**The minimum direct gap of crystals of space group R3c that contain sulfur and the search for a set value**

Among 8 crystals of space group R3c that contain sulfur, we look for a minimum direct gap of 2.25 eV. A deviation of up to 0.05 eV is accepted. Candidates are calculated one by one with HSE06@PBE, using GPAW. The structures used here come from an earlier relaxation with r2SCAN.

The table below gives the mean atomic mass of all candidates. These values are known beforehand.

```
candidate	mean atomic mass (u)
Ag3PS3	64.39
LiSbS3	44.98
Ag3AsS3	70.67
LiTaS3	56.81
GaInS3	56.14
LiNbS3	39.21
Ag3BiS3	89.82
Au3PS3	102.58
```

Earlier results for crystals of space group R3c that contain sulfur show that a higher mean atomic mass mostly goes with a larger minimum direct gap. This guides the choice.

1. First candidate: LiSbS3. Result: 1.16 eV.
2. The result is below the target. Next: a crystal with a higher mean atomic mass, namely Ag3BiS3 (89.82 u). Result: 2.22 eV.

That matches the target. The search stops here.